Which of the crystals that contain chlorine has the wanted effective electron mass

The task is to find a crystal with an effective electron mass of 2.0 mₑ, within 0.2 mₑ, among 10 crystals that contain chlorine. Calculations run one by one with HSE06+D3 in VASP. For each candidate, the minimum direct gap is already known from earlier calculations. The values are:

```
candidate,structure,minimum direct gap (eV)
H5SeC9ClO,P-1,1.921
GeCl3,R-3,4.885
MgCl2,R-3m,7.050
HC4NCl,P-1,2.388
HgCl,I4/mmm,4.132
HgH4C3NCl2,P-1,4.263
SnH9C3Cl,P2_1/m,6.058
SiH9C3Cl,P2_1/m,7.242
C4S3Cl4,P-1,3.333
AsCl5,C2/m,2.316
```

Among crystals that contain chlorine, a larger minimum direct gap mostly goes with a smaller effective electron mass. This is known from earlier results. The search uses it to pick candidates. First: MgCl2. Result: 0.4 mₑ. The value is too low, so the search moves to a smaller minimum direct gap. SnH9C3Cl has 6.058 eV, and its result is 0.6 mₑ. The result is below the target. HgH4C3NCl2 has a smaller minimum direct gap (4.263 eV) and is tried next. It gives 1.9 mₑ. This crystal fits. The search is complete after three runs.